At which pressure does the mean nearest-neighbour distance of CoRuSi4 (R-3m) come to 2.3538 Å, within 0.0040 Å? We answer this with calculations using PBE in SIESTA 5.4.2. Runs are possible only at 0, 4, 8 and 16 GPa, and the search therefore stays within this set.

At 0 GPa, the first calculation yields 2.3623 Å. The current value is too high. Since pressure usually brings the atoms closer together, the search moves to 4 GPa, which gives 2.3433 Å. The search ends without a match. Settings 0 GPa and 4 GPa sit next to each other and their results enclose 2.3538 Å, yet both miss the tolerance. The nearer one is 0 GPa at 2.3623 Å. Interpolating linearly between them gives roughly 1.8 GPa.